The question here is at which share of Te replaced by S the maximum zone-centre vibration frequency of ZnCd3Te4 (P-43m) reaches 417.54 cm⁻¹, within 6.00 cm⁻¹. We answer it with Stillinger-Weber calculations in LAMMPS 22 Jul 2025. The calculations are restricted to the following settings: 0, 25, 50, 75 and 100 %.

A first calculation at 25 % gives a value of 382.23 cm⁻¹. The value is below the target. Since one run alone does not indicate the direction, we try 50 %, which gives 393.23 cm⁻¹. The direction was right and the step too short. A run further on, at 75 %, gives 401.97 cm⁻¹. The last step went the right way but not far enough, so the next run is at 100 %, further on. It gives 417.04 cm⁻¹. The result is close enough to the target of 417.54 cm⁻¹, and the search stops after four runs.